Dependence of the minimum direct gap of ZnTe (zinc blende) on shear strain between [001] and [110], with a search for a set value

The question addressed here is at which shear strain between [001] and [110] the minimum direct gap of ZnTe (zinc blende) equals 2.078 eV to within 0.007 eV. Calculations with HLE16 in VASP 6.6.1 are used to answer it. Before these calculations, all structures were relaxed with r2SCAN. The available runs are restricted to the settings 0, +1.5, +3 and +4.5 %.

The search starts at 0 %, where the result is 2.119 eV. Because the initial run was made at the extreme setting and its value was too high, the search could continue in one direction only. At +3 % the value is 2.030 eV. The last two results, joined by a straight line, reach the target at roughly +1.4 %. At +1.5 %, the nearest available setting, the result is 2.076 eV. The value is within the tolerance of the target, so the search stops here, after three runs in total.